Calculations with MEAM, performed in LAMMPS, are used to locate the share of Cr replaced by Fe at which Cr (bcc) has a lattice parameter a of 2.8677 Å, within 0.0009 Å. Calculations are available only at the following settings: 0, 25, 50, 75 and 100 %.

At 100 %, the starting point, the calculation returns 2.8636 Å. Since the first run already used an extreme setting and its result came out too low, there was no choice about the direction of the next step. That step was 75 %, with a result of 2.8678 Å.

With this result inside the tolerance, the search is complete after two runs. An interpolation between the calculated points places the exact value of 2.8677 Å near 75.6 %.